At which pressure does the mean nearest-neighbour distance of MgCdSn2O6 (R3) come to 2.0547 Å, within 0.0030 Å? Calculations with PBE in GPAW are used to answer this. Calculations are available only at the following settings: 0, 4, 8 and 16 GPa.

The search begins at 0 GPa, which gives 2.0866 Å.

It is known that pressure usually brings the atoms closer together. With the current value too high, the next run therefore uses 8 GPa and returns 2.0561 Å.

This value is acceptable, being within the tolerance, and the search concludes with two runs in all.